Finding the biaxial strain in the (0001) plane that gives Si (P6_3/mmc) a chosen elastic constant C12

For Si (P6_3/mmc), which biaxial strain in the (0001) plane gives an elastic constant C12 of 47 GPa, within 1 GPa? We answer this with calculations in Quantum ESPRESSO 7.5, using PBEsol. Only the settings 0, +1, +2 and +3 % are available for calculation.

The first run, at 0 %, gives 54 GPa. With the first setting already at the limit of the range and its result too high, every remaining candidate lies on one side. Next in line is +1 %, with a result of 47 GPa. The value lies inside the tolerance, so the search finishes with two runs.